Aim of this experiment: find the strain along a shortest lattice vector under uniaxial stress that brings the band gap of WS2 (single layer) to 1.906 eV (tolerance 0.007 eV). Method: r2SCAN, as implemented in VASP. No settings other than -0.5, 0, +0.5 and +1 % can be used for a run.

The starting point is −0.5 %, with a result of 1.952 eV. Because the opening run was made at an extreme setting and already gave a value that is too high, the search can only move in one direction. We continue with +0.5 %, which yields 1.853 eV.

The last two runs, joined by a straight line, point to roughly −0.04 %. At 0 %, the nearest setting available, the result is 1.906 eV. This lies within the tolerance around the target of 1.906 eV, so the search ends after three runs.